The question here is at which biaxial strain in the (0001) plane the mean nearest-neighbour distance of MoSiC2 (P3m1) reaches 1.9473 Å, within 0.0010 Å. Calculations with PET-OMat-S in UPET 0.3.1 are used to answer it. Within this work, runs are possible at 0, +0.8, +1.6 and +2.4 % and at no other settings.

First, 0 % is tried, giving 1.9306 Å. It is known that stretching a crystal usually moves its atoms apart. With the present value too low, the next run therefore uses +0.8 %, which yields 1.9372 Å. A straight line through the last two runs reaches the target at about +2.02 %. The nearest available setting is +2.4 %, and it gives 1.9511 Å. According to a linear estimate from the last two runs, the target lies near +1.96 %. The closest available setting, +1.6 %, gives 1.9444 Å. Neither of the adjacent settings +1.6 % and +2.4 % meets the tolerance, although the target of 1.9473 Å lies between their results. The closest result belongs to +1.6 %, with 1.9444 Å. A linear estimate between the two puts the crossing at roughly +1.95 %.